Among 14 crystals of space group Cmme, we seek one whose transverse speed of sound is 3.54 km/s, within 0.08 km/s. Calculations with PET-OMat-S in UPET check the candidates one at a time. Earlier calculations give the volume per atom of each candidate. The table lists them.

| candidate | volume per atom (Å³) |
|---|---|
| Al2CoCu | 12.521 |
| WMoSi4 | 13.627 |
| LiSbSe2 | 23.486 |
| ScGeSbS4 | 22.216 |
| Al2CuRu | 13.494 |
| HfCoPdSi2 | 14.579 |
| HfCoIrSi2 | 14.537 |
| VMoGe4 | 15.151 |
| MnFeCo | 11.407 |
| HfCoPtSi2 | 14.627 |
| ScGeSbSe4 | 25.300 |
| HfCoRuSi2 | 14.499 |
| HfCoNiSi2 | 13.441 |
| VMoSi4 | 13.252 |

The choice follows a trend seen in earlier results for crystals of space group Cmme. In these crystals, the transverse speed of sound mostly falls as the volume per atom rises. A larger volume per atom usually means a lower transverse speed of sound.

1. HfCoRuSi2 comes first. It gives 3.01 km/s.
2. That is too low. So the next crystal should have a smaller volume per atom. We pick Al2CoCu, with 12.521 Å³. It gives 3.59 km/s.

So the search has found its crystal. It took two runs.